Among 8 crystals that contain copper, one with a maximum atomic spin moment of 3.92 μB, within 0.10 μB, is wanted. The calculations are done with r2SCAN+rVV10 in VASP, candidate by candidate. The structures used here come from an earlier relaxation with PBE, not with the method of the present calculations.

From earlier calculations, the candidates have the following values of density of states near the Fermi level.

```
candidate,DOS within 0.2 eV of the Fermi level (states/eV per atom)
RbVCuN2 (P-4m2),0.3
CoCu2Ag (P4/mmm),0.4
TaCo2Cu (P4/mmm),0.5
MnCuAs (P4/nmm),0.2
CoCu2Au (F-43m),0.4
MnCuSb (half-Heusler),0.3
Li4MnCuO4 (P2/m),0.3
MnCu5 (P2/m),0.4
```

We can narrow the search with a trend seen in earlier results for crystals that contain copper: those with a higher density of states near the Fermi level mostly have a smaller maximum atomic spin moment. We begin with Li4MnCuO4. Its maximum atomic spin moment comes out as 3.13 μB. Since the result is below the target, we look for a lower density of states near the Fermi level. MnCuAs, at 0.2 states/eV per atom, gives 3.88 μB. This result meets the tolerance, so this crystal is the one we wanted.